# Searching among crystals with the spinel structure for a chosen elastic constant C11

Which of 13 crystals with the spinel structure has an elastic constant C11 of 61 GPa, within 5 GPa? Calculations with PET-OMat-S in UPET 0.3.1 are run for one candidate at a time.

The starting point is the mean nearest-neighbour distance of each candidate, taken from earlier calculations. The table lists them.

```
candidate	mean nearest-neighbour distance (Å)
ZnIn2S4	2.472
Ga2CdS4	2.501
HfFe2O4	2.034
ZrFe2O4	2.047
Ni2AgTe4	2.629
MnNi2O4	1.963
Sc2NiSe4	2.485
Al2CdSe4	2.604
Ga2FeO4	2.030
ZnCo2Te4	2.596
In2CdSe4	2.725
In2NiO4	2.101
Ag2WO4	2.026
```

For crystals with the spinel structure, the elastic constant C11 has mostly decreased as the mean nearest-neighbour distance increased in earlier results. The choice of the next candidate follows this pattern. For the first candidate, Al2CdSe4, the elastic constant C11 is 80 GPa. Since the result is too high, a candidate with a larger mean nearest-neighbour distance is chosen. In2CdSe4 has a mean nearest-neighbour distance of 2.725 Å and gives 60 GPa. It meets the target of 61 GPa within the tolerance. The search ends after two runs.